We seek the share of In replaced by Ga at which Sc4AlIn3N8 (Cm) attains a lattice parameter a of 20.1303 Å, within 0.0400 Å, using PET-MAD-S 1.6+D3(BJ) calculations in UPET 0.3.1. Calculations are, however, available only at 0, 33.3, 66.7 and 100 %, so the answer must be drawn from these settings alone.

At 33.3 %, the calculation yields 20.3760 Å.

As the value is above the target and the direction is not yet known, a second point is taken at 100 %, giving 19.9019 Å.

Taking the last two results to lie on a straight line gives an estimate of about 68 %, and the run is made at the nearest available setting, 66.7 %. It gives 20.1495 Å.

The target of 20.1303 Å is thereby met to within the tolerance, and the search stops here.